# Picking one of the crystals that contain molybdenum to match a minimum direct gap

Question: which of 10 crystals that contain molybdenum has a minimum direct gap of 4.7 eV, within 0.1 eV? Minimum direct gap was calculated one candidate at a time with r2SCAN+rVV10 in VASP 6.6.1.

Known beforehand for each candidate is its mean atomic mass:

```
candidate   structure  mean atomic mass (u)
Mo4TeSe3S4         Pm                  73.0
WMo3S8          P-6m2                  60.7
MoO3             Pnma                  36.0
WMoTeSe3           Cm                 107.4
WMo2Te4Se2       P3m1                 116.0
Hg2MoO4          C2/c                  80.2
MoCl6           Im-3m                  44.1
W2Mo2Se7S        P3m1                  95.4
MoF6            Im-3m                  30.0
MoTeS          P6_3mc                  85.2
```

The choice is guided by earlier results for crystals that contain molybdenum, where a higher mean atomic mass mostly came with a smaller minimum direct gap. First candidate: W2Mo2Se7S, with a minimum direct gap of 0.8 eV. Below target, so the next candidate has a lower mean atomic mass: MoF6 at 30.0 u. It gives 4.7 eV. This crystal meets the target within the tolerance. Total: two runs.